We look for a density of 6.083 g/cm³, within 0.200 g/cm³, among 14 crystals of four elements. The density is calculated with PBEsol in VASP, one candidate at a time. The mean atomic mass is already known for every candidate. Here it is:

| candidate | structure | mean atomic mass (u) |
|---|---|---|
| CaLiAlCu | F-43m | 34.39 |
| Ti2TaPd3Si3 | Amm2 | 75.58 |
| CuAgGeS3 | Cm | 56.70 |
| YScAl2O6 | Imm2 | 28.38 |
| ScAl2InN4 | Ama2 | 33.72 |
| KAs4BrO6 | P6/mmm | 42.89 |
| Ni3PtSiGe3 | Pm | 77.14 |
| La2SeSO2 | Cmc2_1 | 70.14 |
| Co2SbAsSe2 | P2_1 | 78.75 |
| Mg3CdH6F2 | Amm2 | 19.11 |
| Y2Al3GaN6 | P1 | 34.38 |
| BaSrHf2O6 | Cmmm | 67.79 |
| KScCuO3 | Imm2 | 32.60 |
| Al3InP2O10 | P1 | 26.11 |

We can lean on earlier results for crystals of four elements. In those, crystals with a higher mean atomic mass mostly had a higher density. The choice follows this trend.

We start with KScCuO3. The result is 4.449 g/cm³.

The result is too low. We move to a higher mean atomic mass and take KAs4BrO6 (42.89 u). It gives 3.952 g/cm³.

The rule of thumb fails for KAs4BrO6. Its result is further from the target. Other things matter besides the mean atomic mass. We go on. We are below the target. So we look for a higher mean atomic mass. La2SeSO2, at 70.14 u, gives 5.962 g/cm³.

That is close enough to 6.083 g/cm³. This crystal is the one we wanted.